Which of the point defects in crystals that contain scandium has the required maximum gap near the Fermi level

Given 11 point defects in crystals that contain scandium, we look for one whose maximum gap near the Fermi level equals 0.93 eV within 0.05 eV, calculating candidates one by one with rev-vdW-DF2 in VASP.

The distance to the site's neighbours of each candidate is known from earlier calculations and is listed below.

| candidate | crystal structure | defect | mean distance to neighbours (Å) |
|---|---|---|---|
| Sc4GeTe7 | P-3m1 | Sb-doped, cell of 36 atoms | 2.969 |
| ScGeBiTe4 | R3m | Ti-doped, cell of 28 atoms | 2.876 |
| ScGeSbTe4 | R3m | Li-doped, cell of 28 atoms | 2.929 |
| ScGe2SbSe5 | P3m1 | 12.5% Ga | 2.834 |
| Sc2GeSb2Se7 | P-3m1 | 14.3% I | 3.413 |
| Sc2Ge2S5 | P-3m1 | As-doped, cell of 36 atoms | 2.707 |
| Sc2Ge2Te5 | P-3m1 | Hf-doped, cell of 36 atoms | 2.926 |
| ScGe2SbTe5 | P3m1 | Pb-doped, cell of 36 atoms | 3.200 |
| ScHO2 | Cmc2_1 | 25% N | 1.040 |
| ScAlSe3 | P3m1 | Pb-doped, cell of 35 atoms | 2.875 |
| ScSnSbTe4 | R3m | I-doped, cell of 28 atoms | 3.268 |

The choice is guided by a trend seen in earlier results for point defects in crystals that contain scandium: a larger distance to the site's neighbours mostly comes with a smaller maximum gap near the Fermi level.

1. The first candidate is Hf-doped Sc2Ge2Te5. Its maximum gap near the Fermi level comes out as 0.41 eV.
2. The result falls short of the target. We therefore choose As-doped Sc2Ge2S5, whose distance to the site's neighbours is smaller (2.707 Å), and obtain 0.91 eV.

At 0.91 eV, As-doped Sc2Ge2S5 fulfils the condition, and the search is complete after two runs.